**Finding the pressure that gives AlB3AsN3 (P3m1) a chosen mean nearest-neighbour distance**

The aim here is to find the pressure at which AlB3AsN3 (P3m1) has a mean nearest-neighbour distance of 1.7557 Å, within 0.0005 Å. The mean nearest-neighbour distance was calculated with PBE+D3(BJ) in VASP. The setting can take only the values 0, 1, 2 and 4 GPa, and no other values were available for the calculations.

At 0 GPa, the first calculation yields 1.7606 Å. Our value is too high. We know that pressure usually brings the atoms closer together, so the next setting to try is 1 GPa, and it yields 1.7579 Å. Fitting a straight line to the last two points gives an estimate of about 1.8 GPa. The next run is at the nearest available setting, 2 GPa, and gives 1.7554 Å. With this, the target of 1.7557 Å is met within the tolerance, and the search is finished after three runs.